# A search among crystals of space group Cm for a chosen effective hole mass

We looked for a crystal with an effective hole mass of 0.29 mₑ, within 0.03 mₑ, among 16 crystals of space group Cm. Each candidate was calculated in turn with PBE+D3(BJ) in CP2K. Values of the band gap, known for each candidate from earlier work, are given in the table below.

| candidate | band gap (eV) |
|---|---|
| Al3In2As4P | 1.0 |
| Cd3TeSeS | 0.5 |
| Ga2TeSe | 0.7 |
| GaIn5Se6 | 0.3 |
| Al3Ga3SbAs5 | 0.5 |
| GaAlSb2 | 0.3 |
| Al4SbAs2P | 0.9 |
| Al4As3P | 1.4 |
| AlInBAs3 | 0.4 |
| Al2Ga3InN6 | 1.8 |
| Li3PSe3S | 1.9 |
| In3TeSeS | 0.4 |
| MgZn2CdTe4 | 1.1 |
| Al2AsP | 1.5 |
| Al4Ga2Tl6Se9S3 | 0.4 |
| Ga2AsP | 1.0 |

In choosing among the candidates, use was made of earlier results for crystals of space group Cm: those with a larger band gap had mostly shown a larger effective hole mass.

For MgZn2CdTe4, the first candidate, the effective hole mass was 0.23 mₑ. Too low a value led to Al4As3P, whose band gap of 1.4 eV was larger. The calculation gave 0.27 mₑ. This crystal was therefore the one sought, and the search ended after two runs.